### Matching a wanted net spin moment per atom with one of the crystals that contain boron

Here the search runs over crystals, not settings: 15 crystals that contain boron, each calculated in turn with r2SCAN in VASP 6.6.1, until one has a net spin moment per atom of 0.72 μB within 0.05 μB. We start from the mean nearest-neighbour distance values of the candidates, which come from earlier calculations:

| candidate | mean nearest-neighbour distance (Å) |
|---|---|
| Fe2B (I4/mcm) | 2.15 |
| Fe3CoB4 (Pm) | 1.95 |
| ThFeB4 (Cmmm) | 2.01 |
| FeCoNi2B2 (Fmm2) | 2.12 |
| TiBO3 (R-3c) | 1.52 |
| Mn4AlInB4 (Cmmm) | 2.06 |
| Co2B (Fddd) | 2.10 |
| FeCo3Ni4B4 (Amm2) | 2.08 |
| AlInFe4B4 (Cmmm) | 2.02 |
| SrTi2B2O7 (R32) | 1.59 |
| CrBO3 (R-3c) | 1.50 |
| NdB6 (Pm-3m) | 1.87 |
| Mn5SiB2 (I4/mcm) | 2.13 |
| Fe3B (Pnma) | 2.10 |
| HoB2 (P6/mmm) | 2.16 |

For crystals that contain boron, earlier results suggest that the net spin moment per atom is mostly larger when the mean nearest-neighbour distance is larger. We let this guide the search.

1. The first candidate is NdB6, with a net spin moment per atom of 0.52 μB.
2. That is too low, so the next crystal should have a larger mean nearest-neighbour distance: Fe3CoB4, with 1.95 Å. It gives 0.67 μB.

That is close enough to the target of 0.72 μB, so this crystal is the answer.